For NaCl (rock salt), the thickness of a film with (110) faces is sought at which the band gap equals 3.93 eV within a tolerance of 0.02 eV. The calculations are done with PBE+rVV10L in VASP 6.6.1. The structures entering these calculations were taken from an earlier relaxation with PBE. Only the settings 6, 10.1, 14.1 and 18.1 Å are available for the runs.

Starting at 10.1 Å, the calculation gives 4.15 eV. As the value exceeds the target and one point gives no direction, a second calculation is carried out at 18.1 Å. It yields 4.23 eV. The result moved away from the target. The next run is therefore made at 6 Å, on the other side, and gives 3.93 eV. The target is thus met within the tolerance, and the search concludes after three runs.